Using UPET with PET-MAD-S 1.6, several runs were made to find the pressure at which ReWO6 (P4/mmm) has a lattice parameter a of 3.753 Å, allowing a difference of 0.003 Å. Only a fixed set of settings is available for the runs, namely 0, 3, 6, 9 and 12 GPa.

Starting at 9 GPa, the calculated value is 3.725 Å. The current result is too low. From physics it is known that pressure usually shortens the lattice parameters. Following this, the next run used 6 GPa and gave 3.739 Å. The last two results suggest, using a straight line, that the target lies at about 3.0 GPa. The run at 3 GPa, the nearest available setting, gives 3.753 Å. The result is within the tolerance, so the search is complete after three runs.

The following table gathers every run from this section, listed in the order they were made.

```
pressure (GPa),a (Å)
9,3.725
6,3.739
3,3.753
```